**Finding the biaxial strain in the (110) plane that gives Si5GeN8 (I-4) the wanted in-plane stress**

The question for Si5GeN8 (I-4) is which biaxial strain in the (110) plane puts its in-plane stress at 9.8 GPa, allowing 1.0 GPa either way. We find out with SevenNet-l3i5+D3(BJ) calculations in SevenNet. Only the settings -2, -1, +1 and +2 % were available for the calculations.

The first run, at +1 %, gives 5.1 GPa.

The value so far is too low. Since more stretching needs more tensile stress, the next setting should lie on the side that corrects this, so we try +2 %, which gives 9.8 GPa.

With this result inside the tolerance, we can stop the search.